On the choice of biaxial strain in the (001) plane that gives Ba3In2O6 (I4/mmm) a desired extinction coefficient at 193 nm

We ask what biaxial strain in the (001) plane brings the extinction coefficient at 193 nm of Ba3In2O6 (I4/mmm) to 0.316, allowing a deviation of 0.004. The answer is sought through calculations with r2SCAN (shifted to the SCAN0 gap) in VASP 6.6.1. At our disposal are runs at the settings -2.4, -1.6, -0.8 and 0 % and at no others, and it is within this set that the answer has to be found.

A first calculation at 0 % yields 0.371. The search began at an end of the available settings, where the result proved too high. With every remaining option on the opposite side, the natural next step was -0.8 %, and it produced 0.335. The change was in the right direction but fell short, and a run at -1.6 %, further along, gives 0.314. The value is within the tolerance, so the search stops at this point.